For Cs5Br2Cl3 (Cmmm), the minimum direct gap depends on the strain along [010] under uniaxial stress. The aim is to find the setting that gives 5.022 eV within a tolerance of 0.006 eV, and vdW-DF-cx calculations in SIESTA 5.4.2 are used for this. Only a limited set of settings is available for the calculations, namely -1, 0, +1 and +2 %.

A starting value of 5.104 eV is obtained at 0 %. As the result lies too high and one run gives no direction, a second calculation is carried out at +1 %. It yields 5.062 eV.

A straight-line estimate from the last two runs gives approximately +2.0 %. The nearest possible setting, +2 %, is taken, and a value of 5.020 eV results. Since this lies within the tolerance, no further run is needed.